Target: a volume per atom of 21.392 Å³ for ZrTiPb2 (Pmma), within 0.007 Å³. Variable: strain along [100] under uniaxial stress. Method: LDA in Quantum ESPRESSO 7.5. Runs are possible only at the following settings: 0, +1, +2 and +3 %.

Run 1 is made at 0 %. Result: 21.355 Å³. So far the result is too low. It is known that stretching a crystal usually gives it more volume. The next setting is therefore +1 %, and it yields 21.394 Å³. The value is within the tolerance. The search ends.